# Finding a prescribed ionisation energy within films that contain phosphorus

Among 9 films that contain phosphorus, we seek one with an ionisation energy of 5.34 eV (within 0.06 eV). Candidates are calculated singly, with PBEsol in the unnamed code, until one meets this.

Earlier calculations give the mean nearest-neighbour distance for every candidate, as set out in the following table.

```
candidate	crystal structure	film	mean nearest-neighbour distance (Å)
Ga2In2BiP3(010)	Cm	10.2 Å	2.4484
GaP(110)	zinc blende	3.8 Å	2.2825
Na2PS3(110)	C2/m	16.7 Å	2.2907
AlP(11-20)	wurtzite	13.5 Å	2.3413
AlGaIn2P4(010)	Cm	8.0 Å	2.3881
Al3SbAsP(010)	Cm	6.1 Å	2.4203
BaZn2P2(100)	I4/mmm	4.0 Å	2.4545
RhP2(100)	P2_1/c	15.8 Å	2.2317
CsCd4P3(11-20)	R-3m	10.9 Å	2.6847
```

Among films that contain phosphorus, a larger mean nearest-neighbour distance has mostly gone together with a lower ionisation energy in earlier results, and this is used to choose among the candidates.

1. The search begins with GaP(110), for which the calculation gives 5.59 eV.
2. The result is above the target. We therefore move to a larger mean nearest-neighbour distance and take AlP(11-20) (2.3413 Å), which gives 5.74 eV.
3. Contrary to the rule of thumb, AlP(11-20) takes us further from the target. Clearly mean nearest-neighbour distance is not the only factor, and we continue. Since the value exceeds the target, the next candidate should have a larger mean nearest-neighbour distance. This is Al3SbAsP(010), at 2.4203 Å, which yields 5.31 eV.

Since this agrees with 5.34 eV, the crystal sought has been found, after three runs.